**Biaxial strain in the (100) plane and the strain normal to the plane of BaSi6N8 (Imm2)**

The task is to find the biaxial strain in the (100) plane that brings the strain normal to the plane of BaSi6N8 (Imm2) to 0.604 %. A deviation of up to 0.060 % is accepted. We use r2SCAN in VASP 6.6.1. We can compute results at -1, -0.5, +0.5 and +1 %, and at no other setting.

At -0.5 %, the first run yields 0.308 %. The current result is too low. Because a crystal that is stretched in a plane usually gets thinner across it, the search turned to -1 %, which gave 0.621 %. This meets the target of 0.604 % within the tolerance. The search ends after two runs. Interpolation between the runs puts an exact value of 0.604 % near -0.973 %.